Goal of this search: a mean nearest-neighbour distance of 1.7694 Å for Si3Ge2SnN8 (Pm), with a tolerance of 0.0010 Å. The setting varied is pressure. Calculations use PBEsol in the unnamed code. The choice of settings is fixed. Calculations can be done at 0, 5, 10 and 15 GPa, and at no other values.

First try: 15 GPa. This gives 1.7554 Å. Our value is too low. Because pressure usually brings the atoms closer together, the search moves toward 5 GPa. That run gives 1.7688 Å. That is close enough to 1.7694 Å. The search stops after two runs.